### Matching a set minimum direct gap across crystals of space group Pccn

This entry searches 8 crystals of space group Pccn for a minimum direct gap of 5.49 eV. A deviation of 0.10 eV is accepted. Each candidate is calculated in turn with PBEsol in VASP 6.6.1. Each candidate has a mean nearest-neighbour distance from earlier calculations. These values are collected in the table.

```
candidate  mean nearest-neighbour distance (Å)
P2O3                                     1.643
Bi2O3                                    2.129
SiO2                                     1.616
As2O3                                    1.839
SnO2                                     1.955
Y2O3                                     2.196
CO2                                      1.365
GeO2                                     1.731
```

The choice of candidate follows a rule for crystals of space group Pccn. In earlier results, a larger mean nearest-neighbour distance mostly came with a smaller minimum direct gap.

First, Y2O3 is calculated. It gives 3.09 eV. The target is higher. Hence As2O3 is tried, whose mean nearest-neighbour distance is smaller at 1.839 Å. Its value is 2.86 eV. The result for As2O3 moved away from the target. This runs against the rule of thumb. So the mean nearest-neighbour distance is not all that counts. The search goes on. A result that is too low calls for a smaller mean nearest-neighbour distance. The candidate CO2 has 1.365 Å. It yields 5.78 eV. The value is too high. The search moves to a larger mean nearest-neighbour distance. For SiO2, with 1.616 Å, the result is 5.55 eV. This is the crystal sought. The search stops after four runs.